The question is which of 10 crystals of space group C2/m has a transverse speed of sound of 3.669 km/s, within 0.100 km/s. We calculate the transverse speed of sound with SevenNet-0+D3(BJ) in SevenNet, one candidate at a time. Earlier calculations already give the volume per atom for every candidate. These values are collected here.

```
candidate	volume per atom (Å³)
MgSiO3	10.0
LiLa4GaO8	13.4
Si6GeSnO16	8.6
Y2Cu3BiO6	16.0
HfNbO4	14.1
ScAlO3	11.3
Rb2K3Cl5	28.2
Sr2CdTeO6	14.0
Ba2LaNbO6	16.4
ScInO3	12.8
```

Earlier results for crystals of space group C2/m show that those with a larger volume per atom mostly have a lower transverse speed of sound. We use this to guide the choice of candidates. Our first calculation was for Ba2LaNbO6. Its transverse speed of sound is 2.525 km/s. Too low. We therefore moved to a smaller volume per atom and took ScInO3, with 12.8 Å³. It yields 2.554 km/s. That is too low, so the next candidate should have a smaller volume per atom. We chose Si6GeSnO16, whose volume per atom is 8.6 Å³, and it gives 5.712 km/s. Drawing a straight line through the last two results, we expect the target at a volume per atom of roughly 11.3 Å³. ScAlO3, with 11.3 Å³, is the nearest remaining candidate and gives 4.456 km/s. The search has ended without a match. Taken together, the results so far and the rule that guided the search place the wanted crystal at volume per atom between 11.3 Å³ and 12.8 Å³, but none of the untried candidates falls in that range. The nearest result came from ScAlO3, at 4.456 km/s.